### Screening films that contain silicon by work function

Target: a work function of 4.134 eV, within 0.040 eV. Candidates: 10 films that contain silicon. Each is calculated in turn with r2SCAN in the unnamed code.

Below is the mean nearest-neighbour distance for each candidate, as found in earlier calculations.

```
candidate           crystal structure                     film  mean nearest-neighbour distance (Å)
TiFe2Si(110)                  Heusler                    9.9 Å                                 2.40
CoNi3Si4(001)                       –  11 Å, Co at the surface                                 2.25
NbSiC2(10-10)                  P6_3mc                    5.5 Å                                 1.88
Ba3Al2Si2(010)                      –  10 Å, Ba at the surface                                 2.88
Y2AlSi2(100)                     Immm                   10.2 Å                                 2.67
MoSiC2(11-20)                  P6_3mc                    4.7 Å                                 1.86
ZrNi2Si2(100)                  I4/mmm                    7.5 Å                                 2.34
SiGe4Sn3(100)                       –  11 Å, Si at the surface                                 2.64
ThPd2Si2(100)                  I4/mmm                    6.3 Å                                 2.55
Ca5Zn4Co6Si10(100)                  –  10 Å, Zn at the surface                                 2.43
```

For films that contain silicon, earlier results link a larger mean nearest-neighbour distance to a smaller work function in most cases, which helps pick the next candidate.

1. For CoNi3Si4(001), the first candidate, the work function comes out as 4.578 eV.
2. Since the value is too high, ThPd2Si2(100) is tried next for its larger mean nearest-neighbour distance of 2.55 Å. It gives 4.120 eV.

That matches 4.134 eV within the tolerance. The search stops after two runs.